My target is a band gap of 0.40 eV for ZnPbSeS (P3m1), with a tolerance of 0.02 eV. I vary the pressure and calculate each setting with WC in SIESTA. My runs are restricted to 0, 2, 4 and 6 GPa.

My first calculation was at 4 GPa. The result is 0.50 eV. The value is above the target, and with a single point I cannot tell which way to move. I tried 0 GPa next and got 0.72 eV. On a linear estimate through the last two runs, the target lies at about 5.8 GPa. I used 6 GPa, the nearest available, and obtained 0.39 eV. This is within the tolerance, so I stopped the search after three runs.